Among 13 point defects in crystals that contain zinc I want to find one with a maximum gap near the Fermi level of 1.092 eV, within 0.060 eV. The maximum gap near the Fermi level is computed with HSE06 in the unnamed code for one candidate after another.

I start from the change in volume per atom of the candidates, which is known from earlier calculations:

```
candidate    crystal structure                      defect  change in volume (%)
ZnSe                  wurtzite  Mn-doped, cell of 36 atoms                 0.667
ZnAlNO                  Pca2_1  As-doped, cell of 32 atoms                 5.211
ZnSnP2                   I-42d                      10% In                 1.716
Sr2ZnBiP                P2_1/m  Ge-doped, cell of 30 atoms                -1.394
Zn3N2                     Ia-3  Li-doped, cell of 40 atoms                -0.620
ZnGaNO                  Pca2_1  Se-doped, cell of 32 atoms                 5.794
ZnAg2SiTe4                 I-4  Ga-doped, cell of 40 atoms                 0.136
ZnCuAgSnTe4                I-4  Ti-doped, cell of 32 atoms                -1.035
Zn3Cd2Se4S                 R3m  In-doped, cell of 40 atoms                 0.995
ZnCdSi2P4                  I-4  Au-doped, cell of 40 atoms                -0.767
ZnCu2SiS4               Pmn2_1  In-doped, cell of 32 atoms                 2.652
ZnGa2O4                 spinel  As-doped, cell of 28 atoms                 2.428
ZnCd5Se2S4                  Cm  Cl-doped, cell of 24 atoms                 2.698
```

Earlier results tell me that, for point defects in crystals that contain zinc, the maximum gap near the Fermi level mostly follows the change in volume per atom. This guides which candidate I try next.

To begin, I calculate Ge-doped Sr2ZnBiP and obtain a maximum gap near the Fermi level of 0.618 eV. Too low, then. I move to Ga-doped ZnAg2SiTe4, whose change in volume per atom is larger at 0.136 %, and get 1.473 eV. Drawing a straight line through the two latest points, I expect the target at a change in volume per atom of about -0.546 %. I take Li-doped Zn3N2, at -0.620 %, the nearest one left, and obtain 0.952 eV. I was aiming for 1.092 eV. By the guiding rule and what I have computed, the change in volume per atom of the crystal I am after should lie between -0.620 % and 0.136 %. None of the remaining candidates sits in that interval, so I end the search. The closest was Li-doped Zn3N2, at 0.952 eV.